### Setting the share of Zn replaced by Cd to get the target band gap for MgZn3O4 (Pm)

To see where the band gap of MgZn3O4 (Pm) comes to 1.673 eV within 0.060 eV, I varied the share of Zn replaced by Cd and calculated each case with r2SCAN in GPAW. Any run I do has to be at one of 0, 16.7, 50, 83.3 and 100 %, as no other settings are possible.

I began with 50 %, which gave 0.969 eV. Since the value was too low and one run says nothing about the direction, I checked 16.7 % too and found 1.385 eV. I was heading the right way but hadn't reached the target, so I tried 0 % next. The result was 1.635 eV. Close enough to the target, so I stopped here.